### Which biaxial strain in the (010) plane gives MgTa2SnO8 (Amm2) the wanted band gap

The question here is which biaxial strain in the (010) plane brings the band gap of MgTa2SnO8 (Amm2) to 4.679 eV, within 0.008 eV. I ran r2SCAN0 in VASP 6.6.1 to find it. Before these calculations I relaxed the structures with PBE. The available runs cover -1, -0.5, 0, +0.5 and +1 % and nothing in between.

My first calculation is at -1 %. It gives 4.617 eV. My first run used a setting at one end of the available range, and the value came out too low. That left only the settings on one side. I ran 0 % next, and it gave 4.705 eV.

The linear estimate from the last two points is -0.30 %. I take -0.5 % as the nearest available setting. It gives 4.663 eV. This search has no successful setting. Between the neighbouring settings -0.5 % and 0 % the result passes the target of 4.679 eV, but neither run lands within the tolerance. I record -0.5 %, at 4.663 eV, as the closest. A straight line between the two results crosses the target at about -0.31 %.